Crystals that contain strontium: finding a match for a target formation energy

The question is which of 12 crystals that contain strontium reaches a formation energy of −1.720 eV/atom, give or take 0.100 eV/atom. Each candidate gets its own PBEsol calculation in VASP 6.6.1.

From earlier calculations we already know the mean nearest-neighbour distance for every candidate. The table lists them.

```json
[
  {"candidate": "BaSrTiNbO6", "structure": "F-43m", "mean nearest-neighbour distance (Å)": 2.1588},
  {"candidate": "Ba3Sr3Sn2S2", "structure": "P-4m2", "mean nearest-neighbour distance (Å)": 3.0855},
  {"candidate": "Sr3Cr2Br2O5", "structure": "I4/mmm", "mean nearest-neighbour distance (Å)": 2.2857},
  {"candidate": "SrSnBi2", "structure": "I4/mmm", "mean nearest-neighbour distance (Å)": 3.4219},
  {"candidate": "SrAgO2", "structure": "P4/mmm", "mean nearest-neighbour distance (Å)": 2.2317},
  {"candidate": "Sr2NbRuO6", "structure": "P4/mmm", "mean nearest-neighbour distance (Å)": 2.1318},
  {"candidate": "SrPbO3", "structure": "P3m1", "mean nearest-neighbour distance (Å)": 2.2826},
  {"candidate": "SrFePbBi", "structure": "I4/mmm", "mean nearest-neighbour distance (Å)": 2.9669},
  {"candidate": "SrPbO3", "structure": "Imma", "mean nearest-neighbour distance (Å)": 2.2336},
  {"candidate": "SrHf3O6", "structure": "R32", "mean nearest-neighbour distance (Å)": 2.0786},
  {"candidate": "Sr2IrSnO6", "structure": "P4/mmm", "mean nearest-neighbour distance (Å)": 2.1540},
  {"candidate": "SrCaHfNbO6", "structure": "I-4", "mean nearest-neighbour distance (Å)": 2.1240}
]
```

So to pick the next candidate, we lean on what earlier results show for crystals that contain strontium: those with a larger mean nearest-neighbour distance mostly have a higher formation energy.

Starting with BaSrTiNbO6, the result is −3.131 eV/atom.

Since the result is below the target, we pick SrFePbBi with its larger mean nearest-neighbour distance of 2.9669 Å. That gives −0.087 eV/atom.

The value being too high, the search turns to SrPbO3 (Imma), which has a smaller mean nearest-neighbour distance (2.2336 Å). Its calculated value is −1.818 eV/atom.

That matches the target of −1.720 eV/atom within the tolerance, so this crystal is the one we wanted.